We want a crystal with a defect formation energy of 2.5 eV, to within 0.3 eV, from a list of 10 point defects in crystals that contain scandium. The calculations, with PBE in the unnamed code, go one candidate at a time. For each of the candidates, the outward shift of the neighbours is known from previous calculations:

```
candidate,crystal structure,defect,mean outward shift of neighbours (Å)
Y2Sc3N5,I4/mmm,"Sc vacancy (site 2 of 2), cell of 49 atoms",0.219
YSc4N5,C2/m,"Y vacancy, cell of 49 atoms",0.122
ScInN2,P4/mmm,"Sc vacancy, cell of 31 atoms",0.155
Sc3InN4,C2/m,"Sc vacancy (site 2 of 4), cell of 31 atoms",0.150
Sc5Ta5Ge6,Pm,"Sc vacancy (site 4 of 4), cell of 31 atoms",-0.012
GdScSi2,Amm2,"Si vacancy (site 1 of 2), cell of 27 atoms",-0.036
Sc5InN6,P2/m,"N vacancy (site 3 of 4), cell of 23 atoms",0.073
BaSc4Si3,P4/mmm,"Sc vacancy, cell of 31 atoms",-0.064
LuScTa2O8,C2,"Ta vacancy (site 2 of 2), cell of 23 atoms",0.243
Sc3AlN4,I4/mmm,"Sc-on-Al antisite, cell of 32 atoms",0.062
```

The choice of candidates is guided by what earlier results show for point defects in crystals that contain scandium: a larger outward shift of the neighbours usually comes with a higher defect formation energy.

For the Ta vacancy in LuScTa2O8, tried first, the defect formation energy is 16.6 eV. The last result lies above the target, which calls for a smaller outward shift of the neighbours. The candidate the Si vacancy in GdScSi2, at −0.036 Å, yields 2.3 eV. With this, the target of 2.5 eV is met within the tolerance, and the search among the crystals is over.